This memo tracks a search on Sb2Se3 (Pnma). The share of Sb replaced by As is varied until the formation energy is −0.101 eV/atom within 0.010 eV/atom. All runs use r2SCAN+D3(BJ) in VASP 6.6.1. The calculations cover 0, 37.5, 62.5, 75 and 100 %. No other settings are available.

The first run is at 0 %. It gives −0.292 eV/atom. The first run used a setting at the end of the range. Its result was too low. Only settings on one side remain. The next run uses 37.5 %. It gives −0.208 eV/atom. A straight line through the last two runs reaches the target at about 85 %. The nearest available setting is 75 %. It gives −0.139 eV/atom. A linear estimate puts the target near 96 %. The run at 100 %, the nearest available, gives −0.101 eV/atom. This is within the tolerance. The search ends after four runs.